# A screen of crystals of space group P4/mmm by degree of spin polarisation near the Fermi level

This page records a search among 9 crystals of space group P4/mmm for a degree of spin polarisation near the Fermi level of 51.03 % (tolerance 1.00 %). Each candidate was calculated individually with PBE+rVV10L as implemented in VASP 6.6.1.

The mean nearest-neighbour distance of each candidate is known from earlier calculations and is listed in the table below.

```json
[
  {"candidate": "Mn2FePt", "mean nearest-neighbour distance (Å)": 2.529},
  {"candidate": "HfMoSe4", "mean nearest-neighbour distance (Å)": 2.751},
  {"candidate": "Mn2FeNi", "mean nearest-neighbour distance (Å)": 2.463},
  {"candidate": "Co6NiPt", "mean nearest-neighbour distance (Å)": 2.486},
  {"candidate": "Ca2FeCuO4", "mean nearest-neighbour distance (Å)": 2.070},
  {"candidate": "FeNi", "mean nearest-neighbour distance (Å)": 2.499},
  {"candidate": "Fe6NiPt", "mean nearest-neighbour distance (Å)": 2.498},
  {"candidate": "FePt", "mean nearest-neighbour distance (Å)": 2.685},
  {"candidate": "Mn2FeCo", "mean nearest-neighbour distance (Å)": 2.437}
]
```

For crystals of space group P4/mmm, earlier results indicate that the degree of spin polarisation near the Fermi level is mostly lower where the mean nearest-neighbour distance is larger. The choice of candidates follows this tendency.

The first candidate is Fe6NiPt, whose degree of spin polarisation near the Fermi level comes out as 62.03 %. The value lies above the target. FePt, whose mean nearest-neighbour distance is larger at 2.685 Å, is therefore calculated next and gives 39.59 %. Linear estimate from the last two points: target at a mean nearest-neighbour distance of about 2.590 Å. Closest remaining candidate: Mn2FePt, at 2.529 Å. Result: 51.45 %. Since the value is within the tolerance, this crystal is identified as the one sought, and no further candidates need to be examined.